### Tuning the in-plane stress of Fe3Ni8Pt (Pmmm) by biaxial strain in the (001) plane

This study addressed the biaxial strain in the (001) plane required for an in-plane stress of 2.46 GPa in Fe3Ni8Pt (Pmmm), within 0.30 GPa. The in-plane stress was calculated with EAM using LAMMPS. Only the settings -3, -1.5, +1.5 and +3 % were available for the calculations.

At -1.5 %, the initial run resulted in -2.54 GPa. It is known that more stretching needs more tensile stress. As the current value was too low, +1.5 % was tried next and yielded 1.74 GPa.

Since the last change was in the correct direction but too small, we continued to +3 % and obtained 2.55 GPa. This met the target of 2.46 GPa within the tolerance, completing the search after three runs. Interpolating between the runs gave about +2.83 % as the setting for exactly 2.46 GPa.